## Share of Pt replaced by Pd required for a target mean nearest-neighbour distance in AgAu2Pt3 (Amm2)

The question was at which share of Pt replaced by Pd the mean nearest-neighbour distance of AgAu2Pt3 (Amm2) reached 2.831 Å, within 0.001 Å. It was answered with PET-OMat-S calculations in UPET 0.3.1. Runs were available for 0, 33.3, 66.7 and 100 %, and only for these.

At 0 %, the starting point, the result was 2.820 Å.
The value from the first run was too low. That run had used an extreme setting, so all remaining settings lay on one side of it, and 33.3 % came next, giving 2.823 Å.
A further step in the same direction, to 100 %, gave 2.848 Å.
A straight line through the last two runs reached the target at about 55 %. The nearest available setting was 66.7 %, which gave 2.831 Å.
With this the target of 2.831 Å was met within the tolerance, and the search stopped.